The volume per atom of GdZnTl (P6_3/mmc) as a function of biaxial strain in the (0001) plane

This exercise finds the biaxial strain in the (0001) plane giving GdZnTl (P6_3/mmc) a volume per atom of 22.889 Å³, within 0.030 Å³. All runs are PBEsol calculations in VASP. Only the settings -0.8, 0, +0.8 and +1.6 % are available for runs.

A first run at 0 % returns 22.558 Å³.

It is known that stretching a crystal usually gives it more volume. The value so far is too low, so the next run uses +1.6 %, with a result of 22.910 Å³. The result lies within the tolerance, and the target of 22.889 Å³ is met after two runs.